Tuning the volume per atom of LaAlO3 (cubic perovskite) by biaxial strain in the (001) plane

Which biaxial strain in the (001) plane gives LaAlO3 (cubic perovskite) a volume per atom of 10.889 Å³, within 0.020 Å³? Runs with PET-MAD-S 1.6 in UPET settle it. Calculations can be done at -0.8, 0, +0.8 and +1.6 % and at no other setting.

First run: 0 %, result 10.771 Å³. So far the result is too low. Because stretching a crystal usually gives it more volume, the search moves to +0.8 %, which gives 10.884 Å³. That result is close enough to 10.889 Å³. The search stops after two runs.